This section searches 13 crystals of space group Amm2 for a Young's modulus of 105.46 GPa, within 10.00 GPa. Each candidate is calculated in turn with PET-MAD-S 1.6 in UPET 0.3.1. Earlier calculations give the volume per atom for every candidate. They are listed below.

| candidate | volume per atom (Å³) |
|---|---|
| PtRu2W | 14.5 |
| WMoSi3Ge | 13.7 |
| CsKPb2Br6 | 39.7 |
| Al4Sb3As | 27.8 |
| TaAlRu | 15.3 |
| TaNbVCN2 | 10.9 |
| Th3Al2GaRh3 | 20.5 |
| Al2Ga2SbP3 | 22.4 |
| Y4Mg2GeSb3 | 26.0 |
| TiVSi4 | 13.4 |
| Al3SiB5 | 9.7 |
| TlSbF8 | 13.8 |
| Hf3Ti2NbN6 | 10.9 |

Within crystals of space group Amm2, the Young's modulus is mostly lower where the volume per atom is larger. This rule from earlier results directs the search.

The first candidate is Al3SiB5. Its Young's modulus comes out as 206.91 GPa.

This is above the target. The next crystal is TaAlRu, whose volume per atom of 15.3 Å³ is larger. It gives 219.41 GPa.

TaAlRu does not follow the rule of thumb. Its result lies further from the target. Clearly the volume per atom is not the whole story, and the search continues. Since the value lies above the target, we move to a larger volume per atom and take Al2Ga2SbP3, at 22.4 Å³. It yields 99.84 GPa.

The target of 105.46 GPa is reached within the tolerance. This crystal is the answer, found after three runs.